Goal: find the biaxial strain in the (100) plane at which the volume per atom of Ti2NbWO8 (Pm) reaches 11.81 Å³, within 0.01 Å³. Calculations with PET-OMat-S in UPET are used to answer this. Of all possible settings, only 0, +1.2, +2.4 and +3.6 % can be used in a run.

Run 1, at 0 %, comes out at 11.53 Å³. Current result is too low, and stretching a crystal usually gives it more volume. That points to +1.2 %, which comes out at 11.63 Å³. Drawing a straight line through the two latest results puts the target at about +3.4 %, so +3.6 % is used as the nearest available setting. Result: 11.81 Å³. This meets the tolerance. Search finished.

Every run mentioned above appears in the table below, in run order.

| strain (%) | volume per atom (Å³) |
|---|---|
| 0 | 11.53 |
| 1.2 | 11.63 |
| 3.6 | 11.81 |